## Which of the crystals that contain gold reaches the wanted elastic constant C12

This search goes through 8 crystals that contain gold until one reaches an elastic constant C12 of 100 GPa within 5 GPa. Calculations use LDA in Quantum ESPRESSO, one candidate at a time.

The mean nearest-neighbour distance of each candidate is known from earlier calculations:

| candidate | structure | mean nearest-neighbour distance (Å) |
|---|---|---|
| Sc3AuN | Pm-3m | 2.330 |
| Li3Au | Fm-3m | 2.639 |
| HfAu2 | I4/mmm | 2.845 |
| ZrAu2 | I4/mmm | 2.859 |
| MgAu | CsCl type | 2.786 |
| YAu2 | I4/mmm | 2.950 |
| AuBr | rock salt | 2.782 |
| Ag3AuS2 | R32 | 2.318 |

Earlier results for crystals that contain gold show that those with a larger mean nearest-neighbour distance mostly have a higher elastic constant C12. This guides the choice of the next candidate.

The first candidate is ZrAu2, with an elastic constant C12 of 190 GPa. The result is above the target. We move to a smaller mean nearest-neighbour distance and try Sc3AuN (2.330 Å), which gives 100 GPa. This crystal meets the target of 100 GPa within tolerance, so the search stops.